**Finding the biaxial strain in the (001) plane that gives ZrTaCo4Si4 (Cmmm) a chosen mean nearest-neighbour distance**

This record follows a search for the biaxial strain in the (001) plane that brings the mean nearest-neighbour distance of ZrTaCo4Si4 (Cmmm) to 2.3188 Å, within 0.0020 Å. All runs used PET-MAD-S 1.6 in UPET 0.3.1. Calculations are available only at the following settings: -1.6, -0.8, 0, +0.8 and +1.6 %.

The search begins with a run at -0.8 %. The result is 2.3293 Å.

Given that the value is too high and that stretching a crystal usually moves its atoms apart, the appropriate next setting is -1.6 %. It yields 2.3185 Å. The result lies within the tolerance, and no further runs are needed.